We determine the share of Ga replaced by In at which the mean nearest-neighbour distance of Ga2AsN (P-4m2) reaches 2.327 Å, within 0.010 Å, using PBEsol calculations in VASP 6.6.1. Calculations are available only at 0, 25, 50, 75 and 100 %.

The first run, at 25 %, gives 2.144 Å.

With the value too low and only one point available, the direction is unclear. A second run at 50 % gives 2.157 Å.

The direction was correct but the step too small. The run at 75 %, beyond the last one, yields 2.198 Å.

The last step went the right way, yet not far enough. A further run at 100 % gives 2.324 Å.

The target of 2.327 Å is thus met within the tolerance, and the search stops here.